For InSb (zinc blende), which biaxial strain in the (001) plane gives a volume per atom of 33.7 Å³, within 0.1 Å³? We answer this with calculations in VASP 6.6.1, using LDA. Only the settings -1.5, 0, +1.5 and +3 % are available for calculation.

We begin at +3 %, which gives 34.5 Å³.

The value so far is too high. Since stretching a crystal usually gives it more volume, the next setting to try is 0 %, which gives 33.7 Å³.

Since this is close enough to 33.7 Å³, the search ends at this point.